Calculations with HISS in the unnamed plane-wave code are used to find the share of Sr replaced by Ba that brings the gap between filled and empty levels of SrO2 (Cmcm) to 5.39 eV, within 0.01 eV. Calculations can be done at 0, 6.25, 12.5 and 25 % and at no other setting.

The first value, obtained at 25 %, is 5.22 eV. A value that is too low at the outermost setting leaves a single direction open. The search therefore continues with 12.5 % and obtains 5.31 eV.

The last two runs, joined by a straight line, point to about 1.4 %. At 0 %, the nearest setting available, the result is 5.40 eV. The result lies close enough to 5.39 eV, so the search stops after three runs.